The target is a bulk modulus of 122.5 GPa, with a tolerance of 4.0 GPa. The candidates are 16 crystals of space group P6_3/mmc. The bulk modulus comes from PBE calculations in the unnamed code, one crystal at a time. Earlier calculations provide these values of the volume per atom:

\begin{tabular}{lr}
\hline
candidate & volume per atom (Å³) \\
\hline
InCuO2 & 14.229 \\
GaInS3 & 21.828 \\
TiGe & 21.701 \\
TaGe & 22.198 \\
LaAs & 36.191 \\
Li2AuP & 15.548 \\
MgZn3 & 16.293 \\
La2Pb & 33.334 \\
MgAlAu2 & 18.363 \\
ScIn3C3 & 15.763 \\
GaCuO2 & 11.374 \\
CuInS2 & 23.593 \\
Si & 20.445 \\
Na2Te & 28.378 \\
Zn4AlInO7 & 11.954 \\
Ca3BAsO3 & 17.241 \\
\hline
\end{tabular}

The choice is guided by earlier results for crystals of space group P6_3/mmc. In these, a larger volume per atom mostly comes with a lower bulk modulus. First candidate: GaInS3, with a bulk modulus of 70.8 GPa. Below the target. The search turns to Zn4AlInO7, whose volume per atom is 11.954 Å³, a smaller value. Its result is 144.7 GPa. Linear estimate from the last two results: volume per atom of about 14.920 Å³. Nearest remaining candidate: Li2AuP, at 15.548 Å³. Result: 60.6 GPa. The last two points, joined by a straight line, reach the target near a volume per atom of 12.903 Å³. InCuO2 is the nearest candidate left (14.229 Å³). It gives 119.9 GPa. This crystal is the one sought. The search ends.